So here's the problem: for HfZnP2 (R3m), what pressure gives a lattice parameter a of 3.999 Å, to within 0.003 Å? We'll work it out with PET-MAD-S 1.6 calculations in UPET. We can only run the calculation at a fixed set of settings, namely 0, 1, 2 and 4 GPa.

The first run, at 0 GPa, gives 4.017 Å.

The value so far is too high. We know that pressure usually shortens the lattice parameters, so the next setting should lie on the side that corrects this. That points to 1 GPa, which gives 4.000 Å.

So the result falls within the tolerance, and the search is finished after two runs.